Sought: the share of Hg replaced by Zn that gives HgS (zinc blende) a volume per atom of 21.53 Å³, within 0.30 Å³. All runs were made with PET-OMat-S in UPET 0.3.1. No settings other than 0, 25, 50, 75 and 100 % were considered in the calculations.

The search is started at 25 %, where 25.11 Å³ is obtained. The value is too high. Since one run does not show which way to go, a second run is made at 0 %. It gives 26.98 Å³. A linear estimate through the last two results gives about 73 %. The closest available setting, 75 %, is used next and yields 21.73 Å³. The target 21.53 Å³ is thereby reached within the tolerance, and no further runs were made.

The runs are summarized in the following table in the order in which they were made.

```
share replaced (%)  volume per atom (Å³)
25                                 25.11
0                                  26.98
75                                 21.73
```